The pressure at which the density of Zn3CdTe3Se (P3m1) reaches 6.035 g/cm³, within 0.020 g/cm³, is sought. It is determined by calculations with PBEsol in the unnamed code. The available settings are restricted to 0, 1.5, 3 and 4.5 GPa.

At 0 GPa, a value of 5.716 g/cm³ is obtained.

The current value being too low, the next setting is taken on the side indicated by the fact that pressure raises the density. At 3 GPa, 6.034 g/cm³ is found.

The result agrees with the target, 6.035 g/cm³, to within the tolerance. The search is therefore stopped.